## The strain along [11-20] under uniaxial stress at which AlGaInSb3 (P3m1) reaches a target volume per atom

Using PBEsol in GPAW, we determine the strain along [11-20] under uniaxial stress at which AlGaInSb3 (P3m1) attains a volume per atom of 30.625 Å³, to within 0.020 Å³. We compute this quantity only at 0, +1.2, +2.4 and +3.6 %.

We start at +2.4 % and obtain 30.937 Å³.

With the current value too high, we turn to +1.2 %, because stretching a crystal usually gives it more volume. This run yields 30.776 Å³.

From a linear estimate, the target lies at about +0.1 %. The nearest setting we can use is 0 %, and it yields 30.634 Å³.

This result lies within the tolerance, and the search ends.